**Search over thickness of a film with (001) faces for the density of states near the Fermi level of TiSi (Pnma)**

Calculations with PBE in FLEUR were used to find the thickness of a film with (001) faces at which the density of states near the Fermi level of TiSi (Pnma) came to 0.832 states/eV per atom, to within 0.020 states/eV per atom. The geometries used here came from an earlier relaxation with PBEsol. Runs were available for 5, 7.4, 9.9 and 12.4 Å, and only for these.

The run at 7.4 Å came first and yielded 1.029 states/eV per atom. Since the result was too high and a single run gave no direction, a second run followed at 12.4 Å. The result was 0.774 states/eV per atom. The target was enclosed by the runs at 7.4 Å and 12.4 Å. The next run, at 9.9 Å, lay between them and gave 0.837 states/eV per atom. This lay close enough to 0.832 states/eV per atom, and the search was ended after three runs.